### Finding the pressure that gives TiNbCu2 (Pmm2) a chosen mean nearest-neighbour distance

This record follows a search for the pressure that brings the mean nearest-neighbour distance of TiNbCu2 (Pmm2) to 2.685 Å, within 0.003 Å. All runs used PBE in VASP 6.6.1. Results can be looked up for the settings 0, 2, 4 and 8 GPa, but not for any intermediate setting.

We start at 0 GPa, which gives 2.700 Å.

Given that the value is too high and that pressure usually brings the atoms closer together, the appropriate next setting is 2 GPa. It yields 2.686 Å. That is close enough to the target of 2.685 Å, and the search ends after two runs.